Calculations with PBEsol, performed in GPAW, are used to locate the biaxial strain in the (001) plane at which Ba3ZrTi2O9 (P4/mmm) has a density of 6.13 g/cm³, within 0.01 g/cm³. Within this study, a crystal can be computed at -1, -0.5, 0, +0.5 and +1 % only.

A first calculation at -0.5 % yields 6.22 g/cm³. It is well established that stretching a crystal usually lowers its density. As the current result was too high, the setting 0 % was the sensible next choice, and it returned 6.18 g/cm³. A linear estimate from the two most recent results points to roughly +0.62 %. The closest setting that can be used is +0.5 %, and it yields 6.13 g/cm³. That is close enough to the target of 6.13 g/cm³, so the search stops after three runs.